Search among crystals that contain arsenic for a target transverse speed of sound

Target: a transverse speed of sound of 1.649 km/s, within 0.040 km/s. Candidates: 9 crystals that contain arsenic. Method: optB88-vdW in CP2K, one candidate per run. Values of volume per atom for each candidate, from earlier calculations, are listed below.

```
candidate	volume per atom (Å³)
Ag2AsPN4 (I-4)	12.330
Al2SbAs (R3m)	26.831
GaAlAs2 (P-4m2)	23.825
AgAsN2 (I-42d)	13.452
CdPbAs2 (I-42d)	31.457
CdGeAs2 (I-42d)	26.777
Al4As3P (P-43m)	22.810
AlInSbAs (P3m1)	30.033
SrCa2As2 (P-3m1)	30.504
```

Among crystals that contain arsenic, a larger volume per atom has mostly been found together with a lower transverse speed of sound in earlier results. This trend is used to select candidates.

GaAlAs2 is calculated first and gives 3.066 km/s. Too high. Moving to a larger volume per atom, the next run is CdPbAs2 (volume per atom 31.457 Å³), with a result of 1.647 km/s. CdPbAs2 meets the target with 1.647 km/s, after two runs.